The aim is to determine the biaxial strain in the (001) plane for which BP (zinc blende) attains an in-plane stress of 9.2 GPa, within a tolerance of 1.0 GPa. The calculations are carried out in tblite with GFN1-xTB. Calculations are available only at the following settings: -3, -1.5, +1.5 and +3 %.

The initial setting is -3 %, and the corresponding result is -11.4 GPa. So far the result is too low. It is known that more stretching needs more tensile stress. The search therefore moves to -1.5 %, which yields -5.4 GPa. From the last two runs, a linear estimate puts the target at about +2.1 %. Of the settings available, +1.5 % lies closest, and there the result is 4.9 GPa. Linear estimation from the two latest results suggests a setting of about +2.8 %. The nearest one available, +3 %, returns 9.2 GPa. With this result inside the tolerance, the search is complete after four runs.

A complete list of the runs, arranged in the order in which they were made, is given in the table below.

| strain (%) | in-plane stress (GPa) |
|---|---|
| -3 | -11.4 |
| -1.5 | -5.4 |
| 1.5 | 4.9 |
| 3 | 9.2 |